For InTe (P6_3/mmc), I look for the biaxial strain in the (0001) plane at which the volume per atom comes to 33.48 Å³, within 0.09 Å³, using PBE+D3(BJ) in Quantum ESPRESSO. Keep in mind that the setup allows -3.6, -2.4, -1.2 and 0 % and nothing else.

At 0 %, the first run comes out at 35.27 Å³. So far the value comes out too high. I choose -2.4 % next because stretching a crystal usually gives it more volume, and it gives 34.05 Å³. A straight line through the last two runs reaches the target at about -3.5 %. The nearest setting available is -3.6 %, and it gives 33.45 Å³. That result is close enough to 33.48 Å³, and the search ends after three runs.